Which of 14 sheets that contain tellurium has an ionisation energy of 5.398 eV, within 0.040 eV? We calculated the ionisation energy with PBE+D3(BJ) in VASP, one candidate at a time. Values of the band gap from earlier calculations are collected for all candidates in the following table.

\begin{tabular}{lrr}
\hline
candidate & form & band gap (eV) \\
\hline
PtTe2 & parallel, Te over Te & 0.275 \\
Cr2SiGeTe6 & 4 layers & 0.257 \\
Sc2Te2Se & single layer & 0.569 \\
Ga3TeSe2 & 2 layers & 1.221 \\
Bi2Sb4Te6Se3 & 2 layers & 0.438 \\
NaSbTeSe & 2 layers & 0.186 \\
BiSbTeSe2 & parallel, Se over Se & 0.726 \\
Bi2Sb4Te7Se2 & 2 layers & 0.383 \\
Bi2Te2Se & parallel, Te over Te & 0.695 \\
CrSiTe3 & single layer & 0.369 \\
Sb2TeSe2 & 3 layers & 0.334 \\
GaTeCl & 3 layers & 2.178 \\
Bi2TeSe2 & turned 180°, Se over Te & 0.772 \\
InCuTe2 & single layer & 0.835 \\
\hline
\end{tabular}

For sheets that contain tellurium, earlier results indicate that the ionisation energy is mostly higher where the band gap is larger. The search made use of this relation.

The first candidate, Bi2TeSe2, gives an ionisation energy of 5.498 eV.

The value lies above the target. The next candidate, Bi2Te2Se, has a smaller band gap of 0.695 eV and gives 5.161 eV.

Since the result is too low, BiSbTeSe2, whose band gap is larger at 0.726 eV, was calculated next, giving 5.417 eV.

This agrees with the target of 5.398 eV within the tolerance, so this crystal is the one sought, identified after three runs.